**NaI (rock salt): solving for the share of Na replaced by K that yields a given density**

We want to find the share of Na replaced by K at which NaI (rock salt) has a density of 3.78 g/cm³, give or take 0.03 g/cm³. The runs use PET-OMAD-S in UPET. The set of settings that can be run is fixed to 0, 25, 50, 75 and 100 %.

We start at 25 % and get 3.56 g/cm³. This is too low. To find out which way the value moves, we make a second run at 50 % and get 3.42 g/cm³.

We reverse the direction of the search and run at 0 %. There the value is 3.78 g/cm³. This is within the tolerance of the target, so the search stops here.